**Transverse speed of sound across crystals of space group P4mm: looking for a match**

Target: a transverse speed of sound of 2.032 km/s, within 0.060 km/s, among 12 crystals of space group P4mm. Calculations are PET-MAD-S 1.6 in UPET, one candidate per run. Listing the mean nearest-neighbour distance of each candidate, taken from calculations done before:

```
candidate,mean nearest-neighbour distance (Å)
Sc2CuAg,2.80
Ca4ZnBi,3.18
ZnIrRuSn,2.66
Ca4InBi,3.24
TiTaGe2,2.61
Ta2Si3Ge,2.67
Ca4AlBi,3.21
TiAlIrRu,2.61
TiNbPtRu,2.67
YSc2InN4,2.23
MgZrInRu,2.82
BaSrCu2S2F2,2.45
```

For crystals of space group P4mm, earlier results suggest that when the mean nearest-neighbour distance is larger, the transverse speed of sound is mostly lower. That guides my next pick.

1. For TiNbPtRu, the first candidate, the result is 2.208 km/s.
2. To bring the value down I chose Sc2CuAg, whose mean nearest-neighbour distance of 2.80 Å is larger. Its result is 2.427 km/s.
3. Against the rule of thumb, Sc2CuAg took the result further from the target, which shows the mean nearest-neighbour distance is not all that matters. To bring the value down I chose MgZrInRu, whose mean nearest-neighbour distance of 2.82 Å is larger. Its result is 2.536 km/s.
4. I expected MgZrInRu to come closer, but it moved away. The mean nearest-neighbour distance does not tell the whole story. To bring the value down I chose Ca4ZnBi, whose mean nearest-neighbour distance of 3.18 Å is larger. Its result is 2.186 km/s.
5. That is too high, so next is a crystal with a larger mean nearest-neighbour distance: Ca4InBi, at 3.24 Å. It gives 2.052 km/s.

That matches 2.032 km/s within tolerance, so I have my crystal.